The goal was to find, among 8 films that contain silicon, a crystal with an electron affinity of 2.882 eV, give or take 0.010 eV. Candidates were calculated one by one with PW91 in Quantum ESPRESSO. The structures used here had first been relaxed with PBEsol.

Below are the candidates together with their band gap, as found in earlier calculations.

```
candidate           crystal structure                    film  band gap (eV)
Si3Ge2(110)                      C2/m         7.7 Å, H-capped           1.49
Zr3Si3N6Cl2F4(010)                  –  7 Å, Cl at the surface           2.78
Zr3Si3Br2N6F4(010)                  –  7 Å, Br at the surface           2.80
Zr3Si3H2N6F4(010)                   –   7 Å, H at the surface           2.50
SiGe(110)                 zinc blende         5.9 Å, H-capped           1.54
ZrSiN2F2(010)                       –   7 Å, F at the surface           2.75
Si3N4(0001)                    P6_3/m                   4.4 Å           1.26
Si2CN4(100)                      Aea2                  13.8 Å           3.76
```

Among films that contain silicon, a larger band gap had mostly gone together with a smaller electron affinity in earlier results. The search made use of this.

First came ZrSiN2F2(010), and its electron affinity turned out to be 3.219 eV.

Since the value was above the target, Si2CN4(100) was tried next, with a larger band gap of 3.76 eV. The result was 2.883 eV.

The match was close enough to 2.882 eV, and the search among the crystals ended with this one.